Using PBE in GPAW 26.7.0, I calculate the density of 12 crystals that contain sulfur one by one until one comes to 4.83 g/cm³, within 0.10 g/cm³.

The mean atomic mass of each candidate is already known and listed below.

| candidate | structure | mean atomic mass (u) |
|---|---|---|
| MgZnCdS2O | Cmc2_1 | 47.04 |
| Ru2SnSeS2 | Pc | 77.32 |
| ZnPbSeS | P3m1 | 95.90 |
| Hf3P2S3 | P-62m | 86.70 |
| RbCd2AsS | I-4m2 | 83.45 |
| HgSnTeS | P4/mmm | 119.74 |
| NaNiCuS2 | P3m1 | 41.87 |
| Ge2Pb2Te2SeS | Pmm2 | 115.74 |
| ZnBeCdHgS4 | Cm | 64.45 |
| CdHgSeS | Pmm2 | 106.01 |
| Zn2Hg2TeSeS2 | Pm | 100.33 |
| Cd3TeSeS | Imm2 | 95.98 |

Among crystals that contain sulfur, earlier results show that a higher mean atomic mass mostly comes with a higher density. So I use the mean atomic mass to decide which candidate to try. I begin the search with Ru2SnSeS2 and obtain 7.09 g/cm³. This is too high, so I take a crystal with a lower mean atomic mass next: NaNiCuS2, whose mean atomic mass is 41.87 u. It gives 4.11 g/cm³. A straight line through the last two results puts the target at a mean atomic mass of about 50.44 u. Of the candidates left, MgZnCdS2O comes nearest (47.04 u), and it gives 4.12 g/cm³. I need a higher value, so I go to a crystal with a higher mean atomic mass. For ZnBeCdHgS4, with 64.45 u, I get 4.97 g/cm³. At this point I have to report that the search found nothing. From the rule I followed and the results collected, the mean atomic mass of the wanted crystal should lie between 47.04 u and 64.45 u. No candidate still on my list has a mean atomic mass in that range. For comparison, the closest result was ZnBeCdHgS4's, 4.97 g/cm³.